The question addressed by these PBE calculations in GPAW is at which thickness of a film with (001) faces the electron affinity of NaH (rock salt) equals 0.840 eV, within a tolerance of 0.002 eV. The crystal structures used here had been relaxed beforehand with r2SCAN. Only the settings 7.2, 12, 16.8 and 21.5 Å were available for the runs.

Starting from 7.2 Å, the first result is 0.956 eV. The opening run sat at one end of the available settings, and the value it produced was too high. The remaining candidates all lie on one side, so 16.8 Å comes next. Its result is 0.839 eV. The value is close enough to the target, and the search ends after two runs.